Among 11 films that contain lithium, I look for one with an ionisation energy of 5.99 eV, allowing 0.20 eV either way. Each candidate is calculated separately with PBE in VASP. I start from the band gap of each candidate, known from earlier calculations:

| candidate | crystal structure | film | band gap (eV) |
|---|---|---|---|
| LiAlO2(001) | P4_12_12 | 4.7 Å | 3.475 |
| LiNiO2(100) | C2/m | 4.8 Å | 0.270 |
| Li3As(110) | Fm-3m | 10.8 Å | 0.994 |
| Li2HfN2(10-11) | P-3m1 | 5.0 Å | 1.460 |
| LiGaAsI(11-20) | R3m | 12.4 Å | 1.089 |
| Li3AgBrCl3(100) | I4mm | 12.9 Å | 2.586 |
| Li2ClF(11-20) | P3m1 | 10.7 Å | 5.555 |
| LiTaO3(0001) | R-3 | 14.5 Å | 4.418 |
| Li2TaSbO6(11-20) | R-3 | 10.4 Å | 2.231 |
| BaLiBi(10-10) | P-62m | 14.5 Å | 0.454 |
| KLi2PS4(100) | I-42m | 6.5 Å | 2.743 |

I choose the next candidate using a trend from earlier results: in films that contain lithium, a larger band gap mostly comes with a higher ionisation energy. For Li3AgBrCl3(100), the first crystal I calculate, the result is 5.78 eV. Since the value is too low, I choose a crystal with a larger band gap, namely KLi2PS4(100) at 2.743 eV. Its result is 5.63 eV. The result for KLi2PS4(100) moved away from the target, against the rule of thumb, so the band gap is not all that counts. I carry on with the search. To bring the value up, I go to a crystal with a larger band gap: LiAlO2(001) (3.475 eV). It gives 6.06 eV. With this crystal I have found the one with 5.99 eV, after three runs in all.